The study seeks the biaxial strain in the (010) plane at which AuTeI (P2_1/c) has a strain normal to the plane of −1.7 %, within 0.3 %. We run PBE+D3(BJ) in VASP to find it. Runs are available at -3, -1.5, +1.5 and +3 % and at no other setting.

At −3 %, the first calculation yields 3.6 %. It is known that a crystal that is stretched in a plane usually gets thinner across it. As the present result is too high, the search continues with +1.5 % and finds −1.7 %. That meets the target of −1.7 % within the tolerance, and the search stops after two runs.